Which crystal has a work function of 1.698 eV, within 0.040 eV? There are 14 films with (001) faces to choose from. We calculate the work function for one at a time, with PBEsol in GPAW 26.7.0.

We already know the mean nearest-neighbour distance of every candidate from earlier calculations. The values are as follows.

| candidate | crystal structure | film | mean nearest-neighbour distance (Å) |
|---|---|---|---|
| CrB(001) | Cmcm | 8.7 Å | 1.9357 |
| Ti2SiGe3(001) | P2/c | 6.5 Å | 2.5866 |
| Ta3Si5Ge(001) | – | 13 Å, Si at the surface | 2.5765 |
| Al2Cu(001) | – | 13 Å, Cu at the surface | 2.6018 |
| RuAs(001) | Pnma | 9.5 Å | 2.4440 |
| ReTeS(001) | F-43m | 5.0 Å | 2.4402 |
| Cu6Ag(001) | C2/m | 5.7 Å | 2.4897 |
| Co(001) | fcc | 15.7 Å | 2.4366 |
| Cu(001) | fcc | 10.7 Å | 2.5090 |
| ZrGe(001) | rock salt | 21.6 Å | 2.6802 |
| CsSi(001) | Cmcm | 11.7 Å | 2.8967 |
| MnSe(001) | rock salt | 10.5 Å | 2.5782 |
| ZrAs2(001) | Pnma | 13.5 Å | 2.6545 |
| Ti2Si3Ge(001) | P2/c | 8.6 Å | 2.5144 |

Earlier results for films with (001) faces show that those with a larger mean nearest-neighbour distance mostly have a smaller work function. We use this to choose the next candidate. The search begins with MnSe(001), which gives 4.132 eV. The value is above the target. The next candidate should have a larger mean nearest-neighbour distance. We take CsSi(001), whose mean nearest-neighbour distance is 2.8967 Å. The result is 1.683 eV. This is the crystal sought. We found it after two runs.